# Crystals of space group C2/c: picking a crystal by its effective hole mass

Among 11 crystals of space group C2/c, you look for an effective hole mass of 2.171 mₑ, with a tolerance of 0.080 mₑ. The calculations run one by one in VASP 6.6.1 with r2SCAN.

Earlier calculations give the band gap for every candidate. We collect these values in the following table.

```
candidate  band gap (eV)
Si2GeO6             4.49
Sr3Si2Sb4           0.76
Ge2SnO6             3.04
NaCdBO3             2.70
Sr3Si2As4           1.23
Mg3Al2N4            3.49
CsGaS2              3.76
K2As4S7             2.00
YSc2N3              0.43
Na3BSe3             2.45
CuSi2SnO6           0.50
```

Past results for crystals of space group C2/c guide the search. In these crystals a larger band gap mostly means a larger effective hole mass.

Mg3Al2N4 comes first, with an effective hole mass of 0.812 mₑ.

Since the value falls short of the target, Si2GeO6 comes next, with a larger band gap of 4.49 eV. It gives 2.287 mₑ.

Since the value exceeds the target, CsGaS2 comes next, with a smaller band gap of 3.76 eV. It gives 2.172 mₑ.

CsGaS2 yields 2.172 mₑ and meets the target. This takes three runs in total.